## Young's modulus across crystals that contain zinc

The aim is a Young's modulus of 82.70 GPa, within 3.00 GPa, among 12 crystals that contain zinc. Each candidate gets its own MACE-MPA-0+D3(BJ) calculation in MACE. Earlier calculations already give the formation energy of every candidate, listed below.

```
candidate    structure  formation energy (eV/atom)
Mg3Zn2Se5       I4/mmm                      -0.980
Zn2Cd2TeSe3        R3m                      -0.511
MgZn3CdTe5         R3m                      -0.446
ZnSn5O6             Cm                      -1.421
ZnCd4HgS6           Pm                      -0.623
Zn4CdTeSe4        Imm2                      -0.591
MgZnCd2Te4        P3m1                      -0.462
Zn3Be2Se2S3        R3m                      -0.807
Mg3ZnSiGeO8       P3m1                      -2.520
Mg3ZnSe4          P3m1                      -1.102
Zn3CdO4            R3m                      -1.434
Mg3ZnSi4As8         P1                      -0.237
```

Within crystals that contain zinc, earlier results mostly pair a higher formation energy with a lower Young's modulus. The selection follows this.

First candidate: Mg3ZnSe4, with a Young's modulus of 48.98 GPa. Too low. Next is Zn3CdO4, which has a lower formation energy (-1.434 eV/atom), giving 83.91 GPa. That matches the target within tolerance, and the search ends with this crystal.